The task is to determine the biaxial strain in the (010) plane that brings the volume per atom of SnSe (Cmcm) to 27.28 Å³ ± 0.09 Å³, by calculations with rev-vdW-DF2 in VASP. The accessible settings are limited to -2, -1, 0, +1 and +2 %.

The first run, at 0 %, gives 26.85 Å³. The current result is too low, and stretching a crystal usually gives it more volume. This points to +1 % as the next setting. The run there gives 27.33 Å³. This is within the tolerance, and the search ends.